Sought here is the pressure at which H3C4S3N (P2_1/c) attains a band gap of 0.637 eV, within 0.010 eV, as calculated with LDA in GPAW. All calculations use structures relaxed beforehand with HSE06+D3. Runs are restricted to 0, 0.5, 1 and 2 GPa, and no intermediate settings can be computed.

A first run at 1 GPa results in 0.458 eV. The result falls short of the target. To find which way to move, a second run is made at 2 GPa, with 0.364 eV.

Wrong direction. Going to the other side, to 0 GPa, gives 0.641 eV. This lies within the tolerance, and the search ends here.